Which of 9 crystals that contain scandium has a maximum zone-centre phonon frequency without LO shift of 257.56 cm⁻¹, within 20.00 cm⁻¹? I calculated the maximum zone-centre phonon frequency without LO shift with PET-OMat-S in UPET, one candidate at a time.

Values of the bulk modulus from earlier calculations are available for all candidates. They are listed here.

| candidate | bulk modulus (GPa) |
|---|---|
| ScGaCu2Se4 (I-4) | 59.52 |
| Y3Mg4Sc (Im-3m) | 41.66 |
| Sc5Al3N8 (Pm) | 207.25 |
| Sc5Ga2N7 (R-3m) | 195.42 |
| ScHfIr4 (F-43m) | 231.01 |
| Y3Sc2InN6 (P3m1) | 164.44 |
| Sc4Al3N7 (Cm) | 205.67 |
| ScMn6Si3Sn3 (P-6m2) | 113.85 |
| Li2ScVRh4 (R-3m) | 138.64 |

Among crystals that contain scandium, earlier results show that those with a higher bulk modulus mostly have a higher maximum zone-centre phonon frequency without LO shift. I used this to guide the choice.

1. My first calculation was for Li2ScVRh4. The result is 432.60 cm⁻¹.
2. That is too high, so I turned next to a crystal with a lower bulk modulus: ScGaCu2Se4, whose bulk modulus is 59.52 GPa. It gives 271.15 cm⁻¹.

The candidate ScGaCu2Se4 gives 271.15 cm⁻¹ and meets the target of 257.56 cm⁻¹, after two runs.